### Selecting from crystals of space group C2 by band gap

To find a band gap of 1.498 eV within 0.100 eV among 12 crystals of space group C2, candidates are calculated one at a time with PBEsol in the unnamed code. Values of mean nearest-neighbour distance for all candidates, taken from earlier calculations, are as follows.

```
candidate       mean nearest-neighbour distance (Å)
LaYGe2O7                                     1.8540
Hf6Ta2Si2GeC                                 2.6032
Al2Ga3InP6                                   2.3733
Si3Ge5Sn2                                    2.4469
Ni5PdC2                                      1.8819
AgAu2Pt3                                     2.7771
ZnSi2SnO7                                    1.7021
Ga2CuAgTe2S2                                 2.4040
Si3Ge                                        2.3852
Ag3Au2Pt                                     2.8306
Cd2Pb2Sb3P                                   2.6629
Al4GaIn5Sb8As2                               2.6561
```

Previous results for crystals of space group C2 link a larger mean nearest-neighbour distance mostly to a smaller band gap, and the choice is based on this. LaYGe2O7 comes first and gives 3.899 eV. Too high. The next candidate has a larger mean nearest-neighbour distance: Hf6Ta2Si2GeC, at 2.6032 Å, gives 0.000 eV. A linear estimate from the last two results places the target at a mean nearest-neighbour distance of about 2.3154 Å. The closest remaining candidate is Al2Ga3InP6, at 2.3733 Å, which gives 1.457 eV. This crystal matches the target of 1.498 eV within tolerance and is the one sought, found after three runs.